The aim of this series of runs is to find the biaxial strain in the (001) plane at which the minimum direct gap of ZrHf3O8 (Amm2) reaches 6.37 eV, within 0.01 eV. Each run is an HSE06@PBE calculation in GPAW. Structural relaxation was done in a separate, earlier step with PBE, and the values here were computed on the resulting structures. Because runs are possible only at -0.8, 0, +0.8 and +1.6 %, any setting outside this list lies beyond what the data set can address.

The first run, at +1.6 %, gives 6.20 eV. The search began at one end of the settings, where the result turned out too low. Only one direction was left open after that, and the following run, at +0.8 %, gave 6.38 eV.

This meets the target of 6.37 eV within the tolerance, and the search stopped after two runs in total. Between the runs, exactly 6.37 eV would correspond to about +0.844 %, as estimated by interpolation.